Selecting from crystals that contain silicon by density

We look among 15 crystals that contain silicon for one with a density of 6.152 g/cm³, within 0.200 g/cm³. The candidates are calculated one after the other with PBEsol, using VASP 6.6.1.

The candidates, with their known mean atomic mass, are listed in the following table.

```json
[
  {"candidate": "Ti5Pt3Si8", "structure": "Pm", "mean atomic mass (u)": 65.6},
  {"candidate": "HfTi3Si2Ge2", "structure": "Pm", "mean atomic mass (u)": 65.4},
  {"candidate": "NiSiGe", "structure": "P6_3/mmc", "mean atomic mass (u)": 53.1},
  {"candidate": "Zr2SiGeS8", "structure": "Pmmm", "mean atomic mass (u)": 45.0},
  {"candidate": "Zr3SiO8", "structure": "P2/m", "mean atomic mass (u)": 35.8},
  {"candidate": "YCo2Si2", "structure": "I4/mmm", "mean atomic mass (u)": 52.6},
  {"candidate": "CoRu3Si8", "structure": "Pm-3m", "mean atomic mass (u)": 48.9},
  {"candidate": "Si4GeC3", "structure": "P-43m", "mean atomic mass (u)": 27.6},
  {"candidate": "CaMgSiCO6", "structure": "R3", "mean atomic mass (u)": 20.0},
  {"candidate": "ZrSi3Ge2C2", "structure": "Pm", "mean atomic mass (u)": 43.1},
  {"candidate": "NaLiCdSiO4", "structure": "Pmm2", "mean atomic mass (u)": 29.3},
  {"candidate": "HfTa3Si4", "structure": "Pmmm", "mean atomic mass (u)": 104.2},
  {"candidate": "ZrSi6Ge2C5", "structure": "R3m", "mean atomic mass (u)": 33.2},
  {"candidate": "TiNiRu2Si4", "structure": "Pm", "mean atomic mass (u)": 52.6},
  {"candidate": "SrHfRu6Si4", "structure": "P6/mmm", "mean atomic mass (u)": 82.1}
]
```

For crystals that contain silicon, previous results indicate that the density is mostly higher where the mean atomic mass is higher. The search makes use of this when choosing the next crystal. First, HfTa3Si4 is calculated, giving 10.967 g/cm³. That is too high, so the next candidate is a crystal with a lower mean atomic mass: YCo2Si2, whose mean atomic mass is 52.6 u. It gives 6.146 g/cm³. The result for YCo2Si2 is 6.146 g/cm³, which meets the target of 6.152 g/cm³. This took two runs.